Which biaxial strain in the (001) plane puts the minimum optical phonon frequency of ThIr2Si2 (P4/nmm) at 68.8 cm⁻¹, allowing 0.6 cm⁻¹ either way? Runs with r2SCAN in the unnamed plane-wave code provide the answer. The calculations could be run only at -1.5, 0, +1.5 and +3 %.

The search begins at -1.5 %, which gives 81.4 cm⁻¹. Starting at one end of the range gave a value above the target. The search can now only go in one direction. It continues with 0 %. The result there is 77.8 cm⁻¹. Drawing a straight line through the last two results points to about +3.7 %. The closest setting we can use is +3 %. It gives 68.7 cm⁻¹. At +3 %, the result is 68.7 cm⁻¹. That meets the target of 68.8 cm⁻¹. The search took three runs.

Here are all the runs, in the order they were carried out.

| strain (%) | min. optical phonon at Γ (cm⁻¹) |
|---|---|
| -1.5 | 81.4 |
| 0 | 77.8 |
| 3 | 68.7 |